### Using strain along [001] under uniaxial stress to adjust the density of states near the Fermi level of TaNbCo6 (P4/mmm)

Calculations with WC in FLEUR MaX-R8.1 are used to answer one question: at which strain along [001] under uniaxial stress does TaNbCo6 (P4/mmm) reach a density of states near the Fermi level of 0.96 states/eV per atom, within 0.01 states/eV per atom? The crystal structures were relaxed beforehand with PBEsol, a different method from the one used for these values. Only a fixed set of settings can be run: 0, +1.5, +3 and +4.5 %.

The search begins at +3 %, and this run gives 1.01 states/eV per atom.

That is too high. One run does not show which way to go, so a second run follows at 0 %. It gives 0.94 states/eV per atom.

Following the straight line through the last two runs leads to about +0.9 %. So the next run is at +1.5 %, which yields 0.97 states/eV per atom.

The result lies within the tolerance, so no further runs are needed.